Searching among crystals that contain titanium for a crystal with a chosen density

Among 14 crystals that contain titanium, one with a density of 2.12 g/cm³ within 0.20 g/cm³ is sought. The calculations use PBEsol+U in SIESTA, one candidate at a time.

For all candidates the mean atomic mass is known in advance, as the table shows.

| candidate | structure | mean atomic mass (u) |
|---|---|---|
| Sr2TiSnO6 | I4/m | 43.78 |
| ZrTiO4 | I-4m2 | 33.85 |
| ZrHf2TiO8 | C222 | 52.01 |
| Ti2N2O | Cmc2_1 | 27.95 |
| TiGeO4 | Cmmm | 30.75 |
| TiO2 | P3_221 | 26.62 |
| Ba2SrTi3O9 | Cmmm | 43.32 |
| PbTiO3 | R3m | 60.61 |
| Sr2HfTiO6 | I4/m | 49.76 |
| BaCaZrTiO6 | F-43m | 41.25 |
| BaSrZrTiO6 | F-43m | 46.00 |
| CaHfTiPbO6 | P-42_1m | 56.96 |
| SrTiAl2O6 | I-42m | 28.54 |
| TiSnPb2O6 | R3m | 67.70 |

The choice of candidates draws on earlier results for crystals that contain titanium, in which those with a higher mean atomic mass mostly show a higher density.

1. The search begins with PbTiO3, which gives 8.17 g/cm³.
2. Since the result is too high, Ti2N2O is chosen next for its lower mean atomic mass of 27.95 u, and it gives 2.78 g/cm³.
3. Since the result is above the target, TiO2 is chosen next for its lower mean atomic mass of 26.62 u. Its result is 2.18 g/cm³.

Here the result is within the tolerance around the target 2.12 g/cm³, so this is the crystal sought.